### Searching crystals of space group Fm-3m for a target bulk modulus

This section describes a search over 12 crystals of space group Fm-3m. The target is a bulk modulus of 199.7 GPa, with a tolerance of 6.0 GPa, and each bulk modulus is computed with PBE in VASP 6.6.1, one candidate at a time. The table below gives the volume per atom for each candidate, taken from earlier calculations.

```
candidate  volume per atom (Å³)
Sr2HfTiO6                 13.17
Li3P                      13.04
Ba2NbRuO6                 13.50
Ba2TaBiO6                 16.40
Cs2MoCl6                  32.89
Ba2ZnSeO6                 13.28
K2NaCrF6                  14.83
FeCo3                     11.24
Cs2PtI6                   45.32
Cs2SiF6                   20.68
Ba2HfPbO6                 15.47
Fe3Sn                     13.62
```

In crystals of space group Fm-3m, as earlier results show, the bulk modulus mostly decreases as the volume per atom becomes larger. This served as our guide in the search.

First we calculate Cs2SiF6 and obtain 16.3 GPa. Since the value is too low, the next choice is FeCo3, with a smaller volume per atom of 11.24 Å³. Its result is 196.2 GPa. This is within the tolerance of the target value, so this crystal is the one we wanted and no further candidates need to be checked.